The aim is to find the biaxial strain in the (0001) plane that gives TiAg3 (P6_3/mmc) a minimum optical phonon frequency of 55 cm⁻¹, to within 1 cm⁻¹. Runs with MACE-MPA-0 in MACE settle the question. Runs are available only at the following settings: -2, -1, 0, +1 and +2 %.

A first run at 0 % yields 62 cm⁻¹. Since the result lies above the target and one run says nothing about the trend, a second run is made at +1 %. It yields 55 cm⁻¹. That is within the tolerance, so the search ends here.